Choosing the pressure for a target Fermi velocity in SnGeSiC (Pmm2)

We want to know at what pressure the Fermi velocity of SnGeSiC (Pmm2) comes to 9.22 ×10⁵ m/s, give or take 0.05 ×10⁵ m/s. To find out, we run PBEsol in VASP. The available settings are 0, 5, 10 and 20 GPa. Nothing in between can be computed.

Our starting point is 0 GPa, with a result of 8.11 ×10⁵ m/s. The first run used the setting at one end of the range, and its result was too low. That leaves only the settings on one side, so the next run uses 5 GPa, which gives 8.57 ×10⁵ m/s. The linear estimate from the last two runs is about 12.1 GPa. At 10 GPa, the nearest available setting, we get 8.88 ×10⁵ m/s. A straight line through the last two runs reaches the target at about 15.5 GPa. The nearest setting available is 20 GPa, which gives 9.20 ×10⁵ m/s. That is close enough to 9.22 ×10⁵ m/s, and the search ends after four runs.